# Finding the share of P replaced by As that gives SiP2O7 (P2_1/c) a chosen volume per atom

For SiP2O7 (P2_1/c), the question is at which share of P replaced by As the volume per atom reaches 9.70 Å³, within 0.07 Å³. Calculations with PBE in CP2K answer it one run at a time. Only the following settings can be computed: 0, 25, 50, 75 and 100 %.

We begin at 75 %, which gives 10.76 Å³. Since the result lies above the target and one run says nothing about the trend, a second run follows at 25 %. The result is 10.09 Å³.

That was a move in the right direction, though it fell short. Going further, to 0 %, gives 9.74 Å³. That result lies within the tolerance, and the search ends here, after three runs.